### Finding the thickness of a film with (110) faces that gives Mg2C (antifluorite) a wanted band gap

Question: at what thickness of a film with (110) faces is the band gap of Mg2C (antifluorite) equal to 0.45 eV, within 0.04 eV? Method: SCAN calculations with VASP. The crystal structures were relaxed beforehand with another method, r2SCAN. Keep in mind that runs can be done at 3.8, 7.7, 11.5 and 15.3 Å and nowhere in between.

Start with 3.8 Å: the result is 0.00 eV. The first result, taken at an end of the range, was too low. That leaves settings on one side only, so we go on with 7.7 Å, which yields 0.46 eV. This meets the target within the tolerance, and the search ends.